The task is to identify which of 8 crystals that contain titanium has a volume per atom of 12.6 Å³, within 0.2 Å³. The volume per atom is calculated for one candidate at a time with LDA in GPAW.

Known values of the mean atomic mass for the candidates are as follows.

| candidate | mean atomic mass (u) |
|---|---|
| TiZn3 (Cu3Au type) | 61 |
| TiTaW2 (Pmmm) | 149 |
| TiTaCo6 (P4/mmm) | 73 |
| ZrTiN2 (R-3m) | 42 |
| SrHfTiPbO6 (F-43m) | 62 |
| Ti2AlMo (Heusler) | 55 |
| ZrTiSi2 (P2_1/m) | 49 |
| TiGaN2 (P4/mmm) | 36 |

Among crystals that contain titanium, a higher mean atomic mass has in earlier results mostly gone with a larger volume per atom. The choice of candidates is guided accordingly.

For TiGaN2, the first candidate, the calculated volume per atom is 9.4 Å³. To raise the result, the next crystal has a higher mean atomic mass: SrHfTiPbO6, at 62 u. Its calculation gives 12.6 Å³. This crystal matches the target of 12.6 Å³ within the tolerance. The search ends after two runs.